The question here is which of 12 crystals that contain indium has a volume per atom of 12.97 Å³, to within 0.80 Å³. I calculated the volume per atom of the candidates one after another with PET-MAD-S 1.6, using UPET 0.3.1.

I list below the mean atomic mass of each candidate, which is known in advance.

\begin{tabular}{lrr}
\hline
candidate & structure & mean atomic mass (u) \\
\hline
Ga2In3Tl3C6 & Pm & 84 \\
Al3Ga2InAs6 & P31m & 65 \\
RbBaInP2 & P-4m2 & 80 \\
Al5InAs5P & Pm & 55 \\
In2SbAs & Pmn2\_1 & 107 \\
ScAlIn2N4 & Cm & 45 \\
Al3InN4 & P-43m & 31 \\
Sc3InB2N6 & C2 & 30 \\
CuInS2 & R3m & 61 \\
AlIn3AsP3 & P3m1 & 67 \\
Ga2InN3 & R3 & 49 \\
MgInSe2I & P2/m & 85 \\
\hline
\end{tabular}

The choice of candidates was guided by earlier results for crystals that contain indium, in which a higher mean atomic mass was mostly accompanied by a larger volume per atom. The first candidate was In2SbAs, for which I obtained a volume per atom of 31.51 Å³. That is too high. Moving to a lower mean atomic mass, I calculated Al5InAs5P, whose mean atomic mass is 55 u, and found 23.35 Å³. The value exceeds the target. I therefore chose a candidate with a lower mean atomic mass, namely Sc3InB2N6 (30 u), and obtained 12.47 Å³. This matches the target of 12.97 Å³ within the tolerance, so the search ended here after three runs.